## Search over biaxial strain in the (001) plane for a set mean nearest-neighbour distance of ZrSnPb2O6 (Cm)

Target: a mean nearest-neighbour distance of 2.1134 Å for ZrSnPb2O6 (Cm), within 0.0008 Å. To get there, the biaxial strain in the (001) plane is changed and each run is calculated in VASP 6.6.1 with PBEsol. The available settings are -1.2, 0, +1.2 and +2.4 %, and no others can be run.

At 0 % the result is 2.1056 Å. Stretching a crystal usually moves its atoms apart. With the value too low, that points to +2.4 % as the next setting. Result: 2.1131 Å. Close enough to 2.1134 Å. Stopped after two runs.